Which of these 9 crystals of four elements has a minimum direct gap of 1.6 eV, within 0.1 eV? We find out by calculating one candidate after another with r2SCAN+D4 in VASP 6.6.1. The crystal structures were relaxed beforehand with PBE+D3(BJ), a different method from the one used here. Each candidate with its mean atomic mass, which we already have:

```json
[
  {"candidate": "Rb2Na2Br2O (I4/mmm)", "mean atomic mass (u)": 56},
  {"candidate": "ZnAl2SiO6 (P-3m1)", "mean atomic mass (u)": 24},
  {"candidate": "In4TeSe2S (P3m1)", "mean atomic mass (u)": 97},
  {"candidate": "Cs2Na2Br2O (I4/mmm)", "mean atomic mass (u)": 70},
  {"candidate": "InSbTe2Se (R3m)", "mean atomic mass (u)": 114},
  {"candidate": "K2Na2Br2O (I4/mmm)", "mean atomic mass (u)": 43},
  {"candidate": "GaIn3Te2Se2 (P3m1)", "mean atomic mass (u)": 103},
  {"candidate": "BiSb3Te3Se3 (R3m)", "mean atomic mass (u)": 119},
  {"candidate": "BiSbTeSe2 (R3m)", "mean atomic mass (u)": 123}
]
```

In earlier results for crystals of four elements, mean atomic mass and minimum direct gap mostly move in opposite directions: a higher mean atomic mass, a smaller minimum direct gap. That tells us where to look. First candidate: BiSbTeSe2. Its minimum direct gap comes out at 0.6 eV. Below target. Next is Rb2Na2Br2O, with a lower mean atomic mass of 56 u. Result: 1.4 eV. Linear estimate from the last two results: a mean atomic mass of about 39 u. The closest remaining candidate is K2Na2Br2O (43 u). Result: 1.6 eV. This crystal meets the condition, and the search ends here.